### Selection of a crystal by ionisation energy from films that contain gallium

To identify which of 12 films that contain gallium reaches an ionisation energy of 5.61 eV, within 0.04 eV, the candidates are calculated in turn with PBE in the unnamed plane-wave code.

For each candidate, the band gap from earlier calculations is shown in the table.

| candidate | crystal structure | film | band gap (eV) |
|---|---|---|---|
| GaIn3N4(010) | Cm | 7.0 Å | 0.66 |
| Ga3InSb4(11-20) | R3m | 8.9 Å | 0.58 |
| GaP(110) | zinc blende | 3.9 Å | 1.91 |
| Ga2Ag2S3O(110) | – | 8 Å, O at the surface | 1.09 |
| GaCuO2(10-10) | P6_3/mmc | 13.1 Å | 0.56 |
| Al5GaAs6(10-10) | P31m | 6.1 Å | 0.92 |
| Ga2TeS2(100) | I4_1md | 7.2 Å | 2.00 |
| AlGaInBSb4(010) | Cm | 10.7 Å | 0.58 |
| AlGaIn2P4(11-20) | P3m1 | 8.1 Å | 1.78 |
| Ga5As4P(11-20) | R3m | 8.1 Å | 1.12 |
| GaInBAs3(11-20) | P3m1 | 3.9 Å | 1.54 |
| AlGaIn2N4(11-20) | P3m1 | 6.7 Å | 0.98 |

For films that contain gallium, a larger band gap has mostly been found together with a higher ionisation energy. The next candidate is chosen on this basis.

Al5GaAs6(10-10) is calculated first and yields 5.42 eV.

This is too low, so a crystal with a larger band gap is taken next: Ga5As4P(11-20), with 1.12 eV. It gives 5.03 eV.

The value obtained for Ga5As4P(11-20) does not follow the expected tendency and moves away from the target. The band gap alone is thus not decisive, and the search proceeds. As the value is too low, GaP(110) is calculated next, its band gap being larger at 1.91 eV. The result is 5.61 eV.

This crystal is therefore the one sought, and the search is ended.